### Finding the biaxial strain in the (001) plane at which TiSi (Cmmm) reaches a target volume per atom

The question addressed here is which biaxial strain in the (001) plane brings the volume per atom of TiSi (Cmmm) to 14.389 Å³, to within 0.030 Å³, and it is answered by a series of PBE calculations with CP2K. The setup permits computations at -1, 0, +1 and +2 %, and no further settings are included in the series.

The first run, at 0 %, gives 14.570 Å³. As the current result is too high and stretching a crystal usually gives it more volume, the search continues on the side this indicates, with -1 %. That run gives 14.401 Å³. This lies within the tolerance around the target of 14.389 Å³, so the search ends here after two runs.